The question here is which share of Te replaced by Se brings the band gap of MoTe2 (single layer) to 1.24 eV, within 0.02 eV. We answer it with SCAN calculations in GPAW. The crystal structures were relaxed beforehand with PBE, a different method from the one used for these values. Results can be obtained for 0, 16.7, 50, 83.3 and 100 % and nothing in between.

To begin with, a run at 0 % gives 1.17 eV.

The opening run sat at one end of the range of settings, and its value was too low. With only one direction left to explore, we move to 50 %, which produces 1.31 eV.

A linear estimate from the last two runs points to about 25 %. The nearest setting we can use is 16.7 %, and it gives 1.24 eV.

That is within the tolerance, so the search ends here after three runs.